This record covers a search among 14 crystals of three elements for a minimum direct gap of 2.98 eV within 0.20 eV. The minimum direct gap of each candidate was calculated individually, using PBEsol in CP2K.

The volume per atom of each candidate was already known from earlier calculations and is listed below.

| candidate | volume per atom (Å³) |
|---|---|
| YNbO4 (Cmmm) | 13.16 |
| La5ScO9 (R3) | 15.83 |
| MgZnS2 (P-4m2) | 21.21 |
| ZrTiO4 (C2/m) | 12.89 |
| Cd2SeS (P3m1) | 26.84 |
| Si2GeC3 (P6_3mc) | 11.00 |
| ZrHf3O8 (Cm) | 14.22 |
| HfSiO4 (I4_1md) | 10.13 |
| AlAgSe2 (I-42d) | 24.65 |
| Li3Cl2F (I4/mmm) | 14.20 |
| LiPF4 (P-43m) | 13.83 |
| AlIn4P5 (Imm2) | 24.64 |
| RbMgF3 (cubic perovskite) | 13.74 |
| Al4GaP5 (I-4) | 20.69 |

The choice was guided by earlier results for crystals of three elements, among which a larger volume per atom mostly went with a smaller minimum direct gap. Run one was done for HfSiO4 and gave 3.25 eV. The value was above the target. Si2GeC3 followed, with a larger volume per atom of 11.00 Å³, and yielded 3.16 eV. The result met the target of 2.98 eV within the tolerance, so this was the crystal being sought.